KTaO3 (cubic perovskite): density controlled by biaxial strain in the (001) plane

The density of KTaO3 (cubic perovskite) is to be brought to 6.786 g/cm³, within 0.020 g/cm³, by varying the biaxial strain in the (001) plane. Each run is an r2SCAN calculation in GPAW. Runs are possible only at the following settings: -2, -1, 0, +1 and +2 %.

At 0 % the first run gives 7.007 g/cm³.
So far the value is too high, and stretching a crystal usually lowers its density. Hence the next run uses +1 %. Result: 6.892 g/cm³.
Drawing a straight line through the last two results puts the target near +1.9 %. The run at +2 %, the nearest setting, gives 6.780 g/cm³.
This matches the target of 6.786 g/cm³ within the tolerance, so the search ends after three runs.